This search seeks the pressure for which Ge (diamond) has an entropy at 298 K of 32.02 J/(K·mol of atoms), with a tolerance of 0.05 J/(K·mol of atoms). Each run is a PET-OMAD-S calculation performed in UPET. Calculations are available only at the following settings: 0, 1.5, 3, 4.5 and 6 GPa.

The initial setting is 0 GPa. This gives 32.88 J/(K·mol of atoms). The first run used the extreme setting, and the value it gave is too high. Only settings on one side of the range remain, so 1.5 GPa is tried next. It gives 32.51 J/(K·mol of atoms).

A linear estimate from the last two runs places the target near 3.5 GPa. The closest setting available is 3 GPa, which yields 32.26 J/(K·mol of atoms). According to a linear estimate based on the last two runs, the target should be met at about 4.4 GPa. At 4.5 GPa, the nearest setting that can be used, the result is 32.02 J/(K·mol of atoms). The result lies within the tolerance, so the search is concluded.

The runs described above are listed below in the order in which they were carried out.

| pressure (GPa) | entropy at 298 K (J/(K·mol of atoms)) |
|---|---|
| 0 | 32.88 |
| 1.5 | 32.51 |
| 3 | 32.26 |
| 4.5 | 32.02 |